### Elastic constant C44 across crystals of space group P4/mmm that contain platinum: search for a target value

This search looks through 13 crystals of space group P4/mmm that contain platinum for an elastic constant C44 of 106.1 GPa, within 3.0 GPa. I ran PET-OMat-S calculations in UPET 0.3.1 for one candidate after another. The table below gives the formation energy of each candidate, taken from earlier calculations.

<table>
<tr><th>candidate</th><th>formation energy (eV/atom)</th></tr>
<tr><td>AlNi6Pt</td><td>−0.2373</td></tr>
<tr><td>Ga2PdPt</td><td>−0.5225</td></tr>
<tr><td>FeCoNiPt</td><td>−0.1118</td></tr>
<tr><td>TaNbPt6</td><td>−0.5586</td></tr>
<tr><td>ZnPt6Sn</td><td>−0.3607</td></tr>
<tr><td>Mn5Ni2Pt3</td><td>−0.2453</td></tr>
<tr><td>MnFe5Co2Pt2</td><td>−0.0479</td></tr>
<tr><td>Ni6PdPt</td><td>−0.0251</td></tr>
<tr><td>FeCo6Pt</td><td>−0.0142</td></tr>
<tr><td>Ga2PtRu</td><td>−0.4517</td></tr>
<tr><td>Ti6PdPt</td><td>−0.3928</td></tr>
<tr><td>Mn3FePt12</td><td>−0.3317</td></tr>
<tr><td>Al2PtRh</td><td>−1.0048</td></tr>
</table>

Earlier results for crystals of space group P4/mmm that contain platinum show that those with a higher formation energy mostly have a higher elastic constant C44. I use this to guide the choice.

I started with Ti6PdPt and obtained 21.0 GPa. The result is below the target. Next came FeCo6Pt, with a higher formation energy of −0.0142 eV/atom, which gave 122.8 GPa. By a linear estimate from the last two results, the target corresponds to a formation energy near −0.0763 eV/atom. The closest candidate left is MnFe5Co2Pt2, at −0.0479 eV/atom. It gave 104.7 GPa. That matches the target of 106.1 GPa within the tolerance, so this is the crystal I was after.